**Finding the pressure that gives KI (rock salt) a chosen effective hole mass**

At which pressure does the effective hole mass of KI (rock salt) come to 0.766 mₑ, within 0.010 mₑ? We determine this with PBEsol in FLEUR. We use crystal structures that were relaxed beforehand with r2SCAN. Only the settings 0, 1.5, 3 and 4.5 GPa are open to calculation.

The search begins at 0 GPa, where the result is 1.036 mₑ. A first result above the target at the outermost setting leaves only one direction open. The search therefore turns to 3 GPa and finds 0.818 mₑ. We move further in the same direction, to 4.5 GPa, since the last step falls short. This yields 0.760 mₑ. This is close enough to the target of 0.766 mₑ, which ends the search after three runs.